This section determines, by PBEsol calculations in the unnamed code, the strain along [1-100] under uniaxial stress that brings the transverse strain of NbS (NiAs type) to -0.5 % with a tolerance of 0.1 %. Only the settings -3, -1.5, +1.5 and +3 % are available for these runs.

The first run, at +3 %, gives -1.0 %.

The value so far is too low. Since a crystal that is stretched in one direction usually shrinks across it, the next setting lies on the side this indicates, and +1.5 % gives -0.5 %.

The result is within tolerance, which concludes the search.